The question here is at which thickness of a film with (11-20) faces the ionisation energy of MgS (wurtzite) reaches 6.22 eV, within 0.01 eV. Calculations with PBEsol in GPAW are used to answer it. Calculations are available only at the following settings: 6, 10.1, 14.1 and 18.1 Å.

The search opens with a run at 10.1 Å, which gives 6.48 eV. This is too high, and from one run alone we cannot tell which way to go. A second run at 14.1 Å gives 6.51 eV.

Going in the opposite direction, to 6 Å, gives 6.22 eV, since the last step had led away from the target. This is within the tolerance, so the search ends here after three runs.